We search 10 crystals of space group I4/mmm for a maximum zone-centre phonon frequency without LO shift of 651 cm⁻¹, allowing 20 cm⁻¹ either way. One candidate at a time, the maximum zone-centre phonon frequency without LO shift is calculated with PET-MAD-S 1.6 in UPET 0.3.1.

We already know the mean atomic mass of all candidates, as the following table shows.

```
candidate	mean atomic mass (u)
Ta2S5	74.60
Zr3Ta2CN4	70.36
Zn3Te2S	80.57
BaSn2P2	87.34
Zn2SnTe3	105.38
ZrV3N4	37.51
BaAl4	49.05
TiTa2N3	75.30
Zr3Ag	95.39
LaPd2Ge2	99.40
```

When choosing among crystals of space group I4/mmm, it helps that a higher mean atomic mass has mostly gone with a lower maximum zone-centre phonon frequency without LO shift in earlier results for such crystals. We let this guide the search. The first candidate is Ta2S5, and its maximum zone-centre phonon frequency without LO shift comes out at 523 cm⁻¹. The result is below the target. We therefore move to a lower mean atomic mass and try Zr3Ta2CN4 (70.36 u), which gives 573 cm⁻¹. That is too low, so next we take a crystal with a lower mean atomic mass: BaAl4, whose mean atomic mass is 49.05 u. It gives 311 cm⁻¹. Here the rule of thumb did not hold, since BaAl4 moved the result away from the target. The mean atomic mass is only part of the picture, and the search continues. We are too low, which points to a crystal with a lower mean atomic mass. With 37.51 u, ZrV3N4 fits, and it gives 634 cm⁻¹. This crystal matches the target of 651 cm⁻¹, so the search ends after four runs.